Calculations with PBE in SIESTA are used to identify which of 12 crystals that contain scandium reaches an effective electron mass of 0.546 mₑ, within 0.070 mₑ, by taking the candidates one at a time. The structures used here were not relaxed with the same method but had been relaxed beforehand with r2SCAN. Each candidate's minimum direct gap is available from earlier calculations, and the table that follows sets these values side by side.

```
candidate           minimum direct gap (eV)
ScAlCu2O4 (C2/m)                       2.07
YScIn2N4 (P4mm)                        0.63
Mg2ScNbO6 (P4/mmm)                     1.74
SrSc2TiO6 (R32)                        2.35
ScBiO4 (I-4)                           2.24
NaScHf2O6 (Amm2)                       3.59
ScPb2SbO6 (P4/mmm)                     2.24
ScIn2BN4 (P3m1)                        0.78
Ba2ScTaO6 (Amm2)                       1.65
ScNbO4 (Cmmm)                          2.16
ScTaO4 (Cmc2_1)                        3.60
La2ScAl3O9 (P-3m1)                     2.28
```

Since earlier results for crystals that contain scandium show that a larger minimum direct gap mostly goes with a larger effective electron mass, the minimum direct gap of each candidate serves as a guide in choosing which one to try.

Our first calculation is for Mg2ScNbO6, and it returns an effective electron mass of 0.300 mₑ. Because the last value is too low, the next candidate should have a larger minimum direct gap. ScNbO4, at 2.16 eV, is chosen and yields 0.834 mₑ. A linear estimate from the last two results places the target at a minimum direct gap of roughly 1.93 eV. Among those left, ScAlCu2O4, with 2.07 eV, is nearest, and its result is 0.643 mₑ. At this point the search comes to an end without finding the crystal it was after. Both the guiding rule and the earlier results indicate a minimum direct gap between 1.74 eV and 2.07 eV, but among the candidates not yet tried there is none whose minimum direct gap lies between these bounds. The closest of the computed values was that of ScAlCu2O4, namely 0.643 mₑ.